It is to be determined at which biaxial strain in the (001) plane the mean nearest-neighbour distance of RbMg4ScAs4 (P2/m) reaches 2.705 Å, within 0.001 Å. This is answered by calculations with PBEsol in VASP. Runs are possible at the following settings only: 0, +1, +2 and +3 %.

The initial setting is 0 %, for which the calculation gives 2.686 Å.

So far the result is too low. It is known that stretching a crystal usually moves its atoms apart. The search is therefore moved to +2 %, and 2.705 Å is obtained. The search is complete after two runs: the setting +2 % gives 2.705 Å, which meets the target of 2.705 Å.